We look for the strain along [100] under uniaxial stress at which the mean nearest-neighbour distance of YSc2AlN4 (I4/mmm) equals 2.157 Å, allowing a tolerance of 0.001 Å. The answer comes from calculations with PET-OMat-S in UPET. For this question, results exist at 0, +1, +2 and +3 % only.

The first run, at +2 %, gives 2.144 Å.

This is too low, and with only one run it is not yet clear which way to go. A second run is therefore made at +3 %, giving 2.139 Å.

Drawing a straight line through the last two points gives about −0.6 % for the target. The nearest setting we can use is 0 %. It gives 2.157 Å.

The value is within the tolerance, which completes the search after three runs.